**Finding the biaxial strain in the (0001) plane that gives TaSnS2 (P6_3/mmc) a chosen density**

This search looks for the biaxial strain in the (0001) plane at which the density of TaSnS2 (P6_3/mmc) equals 6.902 g/cm³, to within 0.020 g/cm³. All runs are done with PET-MAD-S 1.6 in UPET. The available settings are -1, 0, +1 and +2 %, and no others can be run.

At 0 %, the first value is 7.155 g/cm³. The current result is too high, and stretching a crystal usually lowers its density. The search therefore continues with +2 %, which gives 6.900 g/cm³.

This is within tolerance: 6.900 g/cm³ at +2 %. The search stops here, after two runs. Interpolated between the runs, 6.902 g/cm³ itself lies at about +1.98 %.